The aim is to find the biaxial strain in the (001) plane at which the mean nearest-neighbour distance of Si7Sn (P-43m) equals 2.384 Å to within 0.001 Å. Calculations were performed with MS2 in VASP. Calculations are available only at -1, -0.5, 0, +0.5 and +1 %.

The initial calculation at -0.5 % yields 2.389 Å. The value obtained so far is too high, and stretching a crystal usually moves its atoms apart. The search therefore moved to -1 %, where the result is 2.384 Å. The result agrees with the target of 2.384 Å within the tolerance, so no further runs were made.